Calculations with PET-MAD-S 1.6 in UPET were used to find the biaxial strain in the (010) plane at which the strain normal to the plane of ZrSnSe2S2 (Cm) is 2.035 %, within 0.200 %. There are no runs outside -3, -1.5, +1.5 and +3 %, so intermediate settings cannot be checked.

At +3 % the result is -1.573 %. Current result: too low. A crystal that is stretched in a plane usually gets thinner across it, so the correction points one way, and +1.5 % is the next run. It gives -0.816 %. The last two runs, joined by a straight line, reach the target at roughly -4.1 %. At -3 %, the nearest possible setting, the result is 2.013 %. That is close enough to 2.035 % to be within the tolerance, so no further runs are needed.